Using GPAW 26.7.0 with HSE06@PBE, runs at several values of the pressure are made until the minimum direct gap of Si3GeO8 (C2/m) is within 0.010 eV of 5.912 eV. All calculations start from structures that had already been relaxed with PBEsol. Runs are available only at the following settings: 0, 2, 4 and 6 GPa.

A first run at 6 GPa yields 6.209 eV. Since the first value, taken at one end of the available settings, was too high, the remaining candidates all lie on a single side. Next comes 2 GPa, and it gives 6.017 eV. From a straight line through the two latest results, the target should be reached at roughly -0.2 GPa. At 0 GPa, the nearest setting available, the result is 5.918 eV. This meets the target: 0 GPa, with 5.918 eV.